Below, 12 crystals that contain aluminium are examined one at a time until one has a band gap within 0.070 eV of 0.469 eV. Each band gap is calculated with PBE in VASP 6.6.1.

The mean nearest-neighbour distance of each candidate is known from earlier calculations and is listed below.

```
candidate,mean nearest-neighbour distance (Å)
Sc2Al3GaN6 (P-1),2.07
Al2Ga2PN3 (Fmm2),1.99
Al4CuPt (P4/mmm),2.54
Al3GaAs2N2 (Fmm2),2.11
CaLiAlAs2 (Pmmm),2.68
LaLuAl2O6 (R3),1.99
AlBiO3 (I4/mcm),2.03
Al2CoW (P4/mmm),2.53
Al3In5O12 (P1),1.98
Al6SbP5 (Pmm2),2.41
AlIn3Te4 (Cmcm),2.88
AlRuBi2O6 (Pmm2),2.00
```

In earlier results for crystals that contain aluminium, the band gap was mostly smaller when the mean nearest-neighbour distance was larger. The next candidate is chosen with this in mind. For the first candidate, Sc2Al3GaN6, the band gap comes out as 1.346 eV. The result lies above the target, so the search moves to a larger mean nearest-neighbour distance. Al6SbP5, at 2.41 Å, gives 0.492 eV. This crystal meets the target of 0.469 eV, and the search stops after two runs.